Calculations with PBEsol in VASP are used to determine the biaxial strain in the (0001) plane at which Zn2TeSe (R3m) reaches a mean nearest-neighbour distance of 2.5029 Å, allowing a deviation of 0.0007 Å. Calculations are available only at 0, +0.5, +1 and +1.5 %, so the answer can be given only in terms of these settings.

Starting at +0.5 %, the first run returns 2.4939 Å.
It is established that stretching a crystal usually moves its atoms apart. As the value found up to this point is too low, the search continued at +1 %, where the calculation gave 2.4984 Å.
Drawing a straight line through the two most recent runs places the target at roughly +1.50 %, so the next run is made at the nearest available setting, +1.5 %, and gives 2.5028 Å.
Since this agrees with the target of 2.5029 Å within the tolerance, no further runs are needed.